We search 12 crystals of three elements for a volume per atom of 13.2 Å³, allowing 0.6 Å³. The candidates are calculated one after another with r2SCAN+D3(BJ), using the unnamed plane-wave code.

For all candidates, the mean atomic mass is known in advance:

```
candidate          mean atomic mass (u)
FeC5O5 (C2/c)                     17.81
Zn6SeS5 (P31m)                    52.63
Hf4Te5S3 (Cm)                    120.68
HfV3N4 (Pm-3m)                    48.42
H8C9S (P2_1/c)                     8.23
Sr2SiO4 (I4/mmm)                  38.19
H8C9O (P2_1/c)                     7.34
H2C3S2 (P2_1/c)                   14.60
BaTiSe3 (P4mm)                    84.42
ZrSi3S8 (P-3m1)                   36.00
Y3NbO7 (Cmcm)                     42.87
HfSiO4 (I4_1/amd)                 45.10
```

Earlier results for crystals of three elements show that those with a higher mean atomic mass mostly have a larger volume per atom. This guides the choice. For the first candidate, Zn6SeS5, the calculation gives 19.8 Å³. The result is above the target. We therefore turn to a crystal with a lower mean atomic mass, namely FeC5O5 (17.81 u), and obtain 15.0 Å³. This is too high, so the next candidate should have a lower mean atomic mass: H8C9S, with 8.23 u. It gives 9.8 Å³. A linear estimate based on the last two results points to a mean atomic mass of about 14.49 u. We take H2C3S2, whose mean atomic mass of 14.60 u is closest among those left, and get 13.5 Å³. Its value matches the target of 13.2 Å³ within the tolerance, and the search stops after four runs.